For Sb2Te2Se (R-3m), we want the biaxial strain in the (0001) plane that gives a maximum zone-centre phonon frequency without LO shift of 193 cm⁻¹ within 1 cm⁻¹. Calculations with SevenNet-l3i5+D3(BJ) in SevenNet settle this. We can run the calculations at -2, -1, 0, +1 and +2 %, and at no other settings.

The search begins with a run at +1 %, which gives 182 cm⁻¹. Too low so far, and with one point the direction is unknown. The run at -1 % gives 190 cm⁻¹.

From the last two runs, a linear estimate places the target at about -1.8 %. At -2 %, the nearest available setting, we obtain 194 cm⁻¹. This meets the target of 193 cm⁻¹ within the tolerance, so no further runs are needed. In total the search took three runs.